### A screen of crystals that contain titanium by mean nearest-neighbour distance

Among 16 crystals that contain titanium, the search looks for one with a mean nearest-neighbour distance of 2.593 Å (within 0.030 Å). Each candidate is calculated separately with PBEsol in the unnamed code. Each candidate's mean atomic mass was available from the start and is listed below.

```
candidate      structure  mean atomic mass (u)
Ti3W3Sb2             R32                   117
TiWGe4            P4/mmm                    87
TiTa2RuPb4O12     I4/mmm                    77
TiTaSi4             Amm2                    57
TiSe2             P2_1/c                    69
Ba4ZrHf2TiO12     I4/mmm                    62
TiCdCu2S4          I-42m                    52
HfTiSi2           Pmc2_1                    71
TiCd              P4/nmm                    80
HfTiCo2Sb2           R3m                    98
Hf4Ti3N7            R-3m                    68
TiGaO3               R3c                    33
TiVCN               P4mm                    31
TiCu7              Fm-3m                    62
HfTiMo2N4           P2/m                    59
SrTiO3              Amm2                    37
```

For crystals that contain titanium, the mean atomic mass and the mean nearest-neighbour distance have mostly risen together in earlier results. Those with a higher mean atomic mass tend to have a larger mean nearest-neighbour distance, and this guides the choice.

TiTa2RuPb4O12 is calculated first, with a result of 2.107 Å. Too low, so the next choice is Ti3W3Sb2, whose mean atomic mass is higher (117 u). The result is 2.605 Å. This is the crystal that was looked for, found after two runs.